Tuning the volume per atom of TaCrMoC3 (P3m1) by biaxial strain in the (0001) plane

The aim here is to find the biaxial strain in the (0001) plane at which TaCrMoC3 (P3m1) has a volume per atom of 10.14 Å³, to within 0.02 Å³. The runs were done with MACE-MPA-0 in MACE 0.3.16. Bear in mind that we can only look at -2, -1, 0, +1 and +2 %, since those are the settings for which runs can be done here.

The search begins at 0 %, which gives 10.03 Å³.

The value so far is too low. Since stretching a crystal usually gives it more volume, the next setting to try is +1 %, which gives 10.15 Å³.

At +1 % the result is 10.15 Å³, close enough to 10.14 Å³. The search took two runs.

Interpolation between the runs gives about +0.92 % as the setting for exactly 10.14 Å³.